The question is at which biaxial strain in the (001) plane the electronic permittivity of Al2GeSe (I-42d) reaches 9.433, within 0.010. I answered it with calculations using r2SCAN in the unnamed code. Keep in mind that calculations could only be done for 0, +1, +2 and +3 %.

First try: +2 %, which gives 9.335. The result falls short, but one point can't tell which way to move. At +3 %, the second run gives 9.431. At +3 %, with 9.431, the target of 9.433 is met. In total it took two runs.